Which of 13 crystals that contain germanium has a minimum direct gap of 0.995 eV, within 0.080 eV? The minimum direct gap is calculated with SCAN in VASP, one candidate at a time. Before these calculations, the structures had been relaxed with another method, r2SCAN+rVV10.

Before the search begins, the mean atomic mass is already available for every candidate, as shown below.

| candidate | structure | mean atomic mass (u) |
|---|---|---|
| GeSnO2 | P4/nmm | 56 |
| GePbSe2 | P4mm | 109 |
| Ge4TeSe2S | Pm | 76 |
| Ge4TeSe3 | Pm | 82 |
| PdGeTe3 | C2/m | 112 |
| ScGeSbSe4 | R3m | 79 |
| Ge2TeSe | Pmn2_1 | 88 |
| GeH2 | P2_12_12_1 | 25 |
| GeBiSb3Te7 | P3m1 | 128 |
| Ge4SnTe4Se | R3m | 100 |
| HfTi2GeO8 | Pmm2 | 40 |
| PdGeS3 | C2/m | 55 |
| Ge8Te3Se4S | Pm | 82 |

To choose among the candidates, we use what earlier results for crystals that contain germanium show: a higher mean atomic mass mostly comes with a smaller minimum direct gap. The first calculation, for GePbSe2, gives a minimum direct gap of 0.838 eV. That is too low, so the next candidate has a lower mean atomic mass: Ge4SnTe4Se, with 100 u. It gives 0.634 eV. The result for Ge4SnTe4Se moved away from the target, against the rule of thumb, so the mean atomic mass is not all that counts. The search continues. Since the result lies below the target, we turn to a crystal with a lower mean atomic mass. This is Ge4TeSe3, at 82 u, and it gives 0.912 eV. Joining the last two results by a straight line, the target falls at a mean atomic mass of roughly 77 u. Among those left, Ge4TeSe2S with 76 u is nearest, and its result is 0.943 eV. The search ends with this crystal, after four runs.